Searching crystals that contain silver for a target elastic constant C13

This entry identifies which of 16 crystals that contain silver has an elastic constant C13 of 32.8 GPa, within 3.0 GPa. It calculates the elastic constant C13 for one candidate at a time with PET-OMat-S in UPET.

Earlier calculations give the formation energy of each candidate, as the following table lists.

| candidate | structure | formation energy (eV/atom) |
|---|---|---|
| LiAg2 | P-3m1 | −0.128 |
| Cs4AgRhC4 | P-3m1 | 0.191 |
| VAg3 | P4/mmm | 0.237 |
| Co2CuAg | P3m1 | 0.216 |
| AgPtSn2 | P-3m1 | −0.284 |
| CdAg2Au | P3m1 | −0.049 |
| InAgSeS | R3m | −0.339 |
| Al3CoAg | P3m1 | −0.277 |
| Ga2Cu3Ag | P3m1 | 0.027 |
| Ag2RhIr | P3m1 | 0.157 |
| Al2NiAgSn2 | P-6m2 | 0.079 |
| Ni3Cu7Ag2 | P-4m2 | 0.091 |
| K2FeAgH6 | P4/mmm | 0.011 |
| Cd3CoAgRu3 | P4mm | 0.342 |
| Rb3Ag3As2 | R-3m | −0.340 |
| AlAgTe2 | P-4m2 | −0.344 |

Earlier results for crystals that contain silver show that those with a higher formation energy mostly have a higher elastic constant C13. This guides the choice of candidates. Starting with AgPtSn2, the search obtains 62.3 GPa. The value is too high, so AlAgTe2, with a lower formation energy of −0.344 eV/atom, comes next and gives 35.4 GPa. The crystal therefore fits the target, which ends the search.